The question is which of 11 crystals of space group Imm2 has a density of 6.49 g/cm³, within 0.50 g/cm³. The density is calculated for one candidate at a time with SevenNet-0 in SevenNet. The following table gives the known mean atomic mass for every candidate.

```
candidate,mean atomic mass (u)
AlGa2As3,65.20
ZrHfRe2W2,168.30
In3SbAsP,95.35
AlGaAuSb3,109.83
TaNbC2,74.47
Si3Ge,39.22
Hf2Ti2NbC5,60.57
Sc2Al2GaP5,36.85
IrRu3,123.86
LiAuPdO2,68.47
YScAlN3,33.81
```

Among crystals of space group Imm2, the mean atomic mass and the density have mostly risen together in earlier results: where the mean atomic mass is higher, the density is usually higher. The search uses this as a guide.

First candidate: ZrHfRe2W2, with a density of 15.45 g/cm³. Above target. The next choice is TaNbC2, with a lower mean atomic mass of 74.47 u, giving 10.53 g/cm³. The result is above the target. I turn to a crystal with a lower mean atomic mass, Sc2Al2GaP5 (36.85 u), which gives 2.67 g/cm³. The last two results, on a straight line, call for a mean atomic mass near 55.13 u. Hf2Ti2NbC5 comes closest with 60.57 u and gives 8.79 g/cm³. A linear estimate from the last two results gives a mean atomic mass of about 51.66 u. The closest remaining candidate is Si3Ge (39.22 u). Its result is 3.06 g/cm³. Summary after five runs: the search found no crystal. With 6.49 g/cm³ as the target, the search rule and the results in hand place the wanted mean atomic mass between 39.22 u and 60.57 u, and no remaining candidate has a value there. The closest result was 8.79 g/cm³, for Hf2Ti2NbC5.